Finding a crystal with a target net spin moment per atom among films with (100) faces

We screen 10 films with (100) faces for a net spin moment per atom of 0.4 μB, allowing 0.1 μB, with sequential PBE calculations in the unnamed code.

We list the density of states near the Fermi level of all candidates, taken from earlier calculations, in the table below.

| candidate | crystal structure | film | DOS within 0.2 eV of the Fermi level (states/eV per atom) |
|---|---|---|---|
| TiRuO4(100) | Cmmm | 6.5 Å | 0.4 |
| TiVO4(100) | Pmn2_1 | 8.7 Å | 0.2 |
| Mn4Al2BiSb(100) | – | 10 Å, Bi at the surface | 0.7 |
| CaMn5S6(100) | C2/m | 11.1 Å | 0.4 |
| FeNiB2(100) | I-4m2 | 4.4 Å | 0.6 |
| TiTa3NbC5(100) | – | 9 Å, Ti at the surface | 0.4 |
| Co2Cu(100) | I4/mmm | 3.8 Å | 1.2 |
| Co2Rh3Ir(100) | – | 13 Å, Co at the surface | 1.4 |
| Mn4Al2SbAs(100) | – | 10 Å, As at the surface | 0.7 |
| TiNbO4(100) | I-4m2 | 5.9 Å | 0.3 |

Among films with (100) faces, earlier results indicate that the density of states near the Fermi level and the net spin moment per atom mostly rise together, with a higher density of states near the Fermi level pointing to a larger net spin moment per atom. This guides the search.

We start with Mn4Al2SbAs(100) and obtain a net spin moment per atom of 1.3 μB. This is too high, so we turn to a crystal with a lower density of states near the Fermi level: TiNbO4(100), with a density of states near the Fermi level of 0.3 states/eV per atom, gives 0.1 μB. A higher density of states near the Fermi level should raise the result, so we calculate TiRuO4(100), with 0.4 states/eV per atom, and find 0.3 μB. This crystal is therefore the one we look for, and the search ends.